# Search for a target surface energy in a set of films that contain ruthenium

Among 12 films that contain ruthenium, a crystal with a surface energy of 1.714 J/m², within 0.070 J/m², is sought. The candidates are calculated individually with PBEsol in Quantum ESPRESSO.

The mean nearest-neighbour distance of each candidate is known from earlier calculations and is listed below.

| candidate | crystal structure | film | mean nearest-neighbour distance (Å) |
|---|---|---|---|
| Fe2RuPb(110) | Heusler | 8.7 Å | 2.51 |
| Al6CuRu2(100) | C2/m | 16.7 Å | 2.57 |
| NiRu3(110) | Pmmm | 6.5 Å | 2.54 |
| LaRu2P2(101) | I4/mmm | 3.8 Å | 2.41 |
| TaNb2Ru9(0001) | P-3m1 | 6.7 Å | 2.65 |
| RuWO5(010) | Amm2 | 3.9 Å | 1.86 |
| NiCuRu(010) | Imm2 | 3.6 Å | 2.45 |
| CoRuSi2(110) | P4/mmm | 4.1 Å | 2.36 |
| TiRuO4(100) | Cmmm | 6.4 Å | 1.87 |
| ZrRuAs(10-10) | P-62m | 5.7 Å | 2.57 |
| NiPtRu2(010) | Cm | 4.0 Å | 2.47 |
| PdRuSi2(001) | P2_1 | 9.4 Å | 2.41 |

The selection is guided by a trend seen in earlier results for films that contain ruthenium: those with a larger mean nearest-neighbour distance tend to have a higher surface energy. The first candidate is ZrRuAs(10-10), with a surface energy of 2.312 J/m². The value lies above the target. Moving to a smaller mean nearest-neighbour distance, the next choice is CoRuSi2(110) (mean nearest-neighbour distance: 2.36 Å), with the result 1.673 J/m². Since the value is sufficiently close to the target of 1.714 J/m², this is the crystal that was being looked for. The search required two runs.